Which of the crystals that contain niobium has the wanted longitudinal speed of sound

This entry searches 11 crystals that contain niobium for one with a longitudinal speed of sound of 5.6 km/s, allowing 0.2 km/s. I calculate candidates in turn with PET-OMat-S, using UPET.

For all candidates the mean atomic mass is known in advance:

| candidate | structure | mean atomic mass (u) |
|---|---|---|
| ScNbC2 | R-3m | 40 |
| NbW6 | C2/m | 171 |
| TaNbP2 | C2 | 84 |
| NbSiC2 | R3m | 36 |
| ZrTi2NbB8 | Cmmm | 31 |
| HfNbW2C3 | R3m | 96 |
| Ta2NbC3 | Cmmm | 82 |
| NbW3C2N2 | Pmm2 | 87 |
| Nb5W2 | I4/mmm | 119 |
| Nb3VB4 | Pm | 47 |
| ZrNb2MoN4 | Cm | 54 |

For crystals that contain niobium, earlier results suggest that a higher mean atomic mass mostly goes with a lower longitudinal speed of sound, and the choice of candidates follows this.

I start with Ta2NbC3, which gives 6.7 km/s. Too high, so I pick Nb5W2, whose mean atomic mass is higher at 119 u. Its result is 4.6 km/s. A linear estimate from the last two results gives a mean atomic mass of about 101 u. The closest remaining candidate is HfNbW2C3 (96 u). Its result is 5.5 km/s. This is the crystal that was looked for, so the search ends here.